The aim of this series of runs is to find the biaxial strain in the (001) plane at which the minimum direct gap of Rb2WO4 (C2/m) reaches 4.68 eV, within 0.01 eV. Each run is a PBEsol calculation in Quantum ESPRESSO 7.5. Because runs are possible only at 0, +0.75, +1.5 and +2.25 %, any setting outside this list lies beyond what the data set can address.

The search begins at 0 %, where the result is 4.75 eV. The search began at one end of the settings, where the result turned out too high. Only one direction was left open after that, and the following run, at +0.75 %, gave 4.71 eV. A straight line through the last two runs reaches the target at about +1.31 %. The nearest available setting is +1.5 %, and the run there gives 4.68 eV. This meets the target of 4.68 eV within the tolerance, and the search stopped after three runs in total.